Calculations with r2SCAN (GPAW 26.7.0) were run on one candidate after the other to find which of 10 crystals that contain hafnium has a formation energy of -0.668 eV/atom, with a tolerance of 0.040 eV/atom. The mean nearest-neighbour distance of each candidate, known from earlier calculations, is listed in the following table.

| candidate | mean nearest-neighbour distance (Å) |
|---|---|
| ZrHfN (Pm) | 2.244 |
| Zr2HfTiSi4Ge4 (C2) | 2.649 |
| Hf2Al3C2N3 (Imm2) | 2.119 |
| Hf3SnS8 (R-3m) | 2.558 |
| HfTi2VSi8 (C222) | 2.517 |
| SrHf2SnO6 (Amm2) | 2.107 |
| HfMo2N3 (P-6m2) | 2.208 |
| Hf3AlN2 (Immm) | 2.258 |
| ZrHfSi2 (P4/mmm) | 2.688 |
| Hf4Ta2CN5 (P-3m1) | 2.222 |

Among crystals that contain hafnium, a larger mean nearest-neighbour distance has mostly gone with a higher formation energy in earlier results, and the choice of candidates follows this trend.

The first candidate is SrHf2SnO6, with a calculated formation energy of -3.128 eV/atom. Since the value falls short, a candidate with a larger mean nearest-neighbour distance comes next. That is ZrHfSi2 (2.688 Å), which gives -0.689 eV/atom. This matches -0.668 eV/atom within the tolerance, and the search ends with this crystal.